Calculations with PET-OMat-S in UPET 0.3.1 serve to locate the biaxial strain in the (001) plane at which NaMnO2 (P-1) reaches a volume per atom of 10.72 Å³, within 0.03 Å³. Runs are possible at -3.6, -2.4, -1.2 and 0 % only, so the answer has to be one of these settings.

At 0 %, the first run yields 11.33 Å³.

The value so far is too high. Since stretching a crystal usually gives it more volume, the next setting is -1.2 %, which gives 11.12 Å³.

A straight line through the last two runs reaches the target at about -3.5 %. The nearest available setting is -3.6 %, which gives 10.70 Å³.

That result lies close enough to 10.72 Å³, so no further run is needed.

All runs described above are listed below in the order in which they were made.

| strain (%) | volume per atom (Å³) |
|---|---|
| 0 | 11.33 |
| -1.2 | 11.12 |
| -3.6 | 10.70 |